Screening single layers for a target ionisation energy

One candidate at a time, PBEsol calculations in GPAW give the ionisation energy of 10 single layers, until one reaches 5.609 eV within 0.080 eV.

Values of the band gap, known from earlier calculations, are available for every candidate:

\begin{tabular}{lr}
\hline
candidate & band gap (eV) \\
\hline
Pt2SnS6 & 1.4 \\
W3Se4S2 & 1.7 \\
MgHgBr4 & 2.2 \\
BiSb3TeSe5 & 0.5 \\
Zr2HfSnO8 & 2.7 \\
NaSbBr4 & 2.0 \\
YClO & 5.0 \\
TaReS4 & 1.4 \\
Pb4SO3 & 1.5 \\
CdNi2Cl6 & 1.2 \\
\hline
\end{tabular}

Among single layers, a larger band gap mostly goes with a higher ionisation energy, according to earlier results. This guides the choice of candidates. First calculated is W3Se4S2. Its ionisation energy comes out as 5.293 eV. The result is too low, so the next candidate has a larger band gap: MgHgBr4, with 2.2 eV. It gives 6.897 eV. Drawing a straight line through the last two results places the target near a band gap of 1.8 eV. Next is NaSbBr4 (2.0 eV), which gives 6.688 eV. The search ends without a match. Based on the results so far and the rule that guided the search, the wanted crystal should have a band gap between 1.7 eV and 2.0 eV, but none of the untried candidates falls in this range. The closest result came from W3Se4S2, with 5.293 eV.